Selection of a crystal by substitution energy from aluminium-doped crystals

The aim was to find which of 14 aluminium-doped crystals had a substitution energy of 0.98 eV, within 0.10 eV. The substitution energy was calculated with PET-OMat-S in UPET 0.3.1, one candidate at a time.

Earlier calculations had already given the change in volume per atom of every candidate. These values were as follows.

| candidate | crystal structure | defect | change in volume (%) |
|---|---|---|---|
| Y2ScInN4 | I-4m2 | Al-doped, cell of 32 atoms | -1.26 |
| Si3Ge2SnN8 | Pm | Al-doped, cell of 28 atoms | 0.12 |
| ZrTi3Si4 | Cmc2_1 | Al-doped, cell of 32 atoms | 0.80 |
| Y2ZnPt | P4/mmm | Al-doped, cell of 32 atoms | 0.14 |
| ZnSiN2 | Pna2_1 | Al-doped, cell of 32 atoms | 1.15 |
| HfGeO4 | Cmmm | Al-doped, cell of 24 atoms | -0.10 |
| Ti3IrSi4 | Pm | Al-doped, cell of 32 atoms | 0.59 |
| HfPbO3 | R3c | Al-doped, cell of 30 atoms | -4.36 |
| Ga4In3P7 | Cm | Al-doped, cell of 28 atoms | -1.68 |
| CoNiSi4 | P4/mmm | Al-doped, −1% biaxial strain in the (001) plane, cell of 24 atoms | 0.67 |
| Ge | P6_3/mmc | Al-doped, cell of 36 atoms | 0.02 |
| Si5GeSn2 | R3m | Al-doped, cell of 32 atoms | 0.78 |
| Li3Ga2 | R-3m | Al-doped, cell of 35 atoms | 0.47 |
| ZnCd3Se4 | P-43m | Al-doped, cell of 32 atoms | 0.44 |

Among aluminium-doped crystals, a larger change in volume per atom had mostly gone with a higher substitution energy in earlier results, and the candidates were chosen accordingly.

Al-doped ZnCd3Se4 was calculated first and gave -0.06 eV.

This was too low, so a crystal with a larger change in volume per atom came next: Al-doped ZnSiN2, with 1.15 %. It gave 0.93 eV.

This crystal met the tolerance, and the search stopped after two runs.